We are looking for a crystal among 12 crystals of space group P-3m1 that contain oxygen whose elastic constant C11 is 48.22 GPa, to within 8.00 GPa. Each candidate is calculated with SevenNet-0+D3(BJ) in SevenNet, one after the other. For each candidate, the formation energy is known from previous calculations, as listed below.

| candidate | formation energy (eV/atom) |
|---|---|
| Ba3ZrSn2O9 | −2.715 |
| Mg4ZnCdO6 | −2.306 |
| BaSr2MgGe2O8 | −2.608 |
| Ga2InBiO6 | −1.683 |
| ScGaCu2O4 | −1.870 |
| LaYAl2O6 | −3.254 |
| LuGa2InO6 | −2.365 |
| K3NaS2O8 | −2.021 |
| BaMgAg2P2O8 | −2.202 |
| YGa2InO6 | −2.314 |
| K3NaSe2O8 | −1.514 |
| K3NaTe2O8 | −1.504 |

Among crystals of space group P-3m1 that contain oxygen, a higher formation energy has mostly gone together with a lower elastic constant C11 in earlier results. That trend helps decide which candidate to try next. For the first candidate, ScGaCu2O4, the result is 179.46 GPa. Too high. We therefore moved to a higher formation energy and took K3NaTe2O8, with −1.504 eV/atom. It yields 51.87 GPa. This is within the tolerance, so this crystal is the one sought.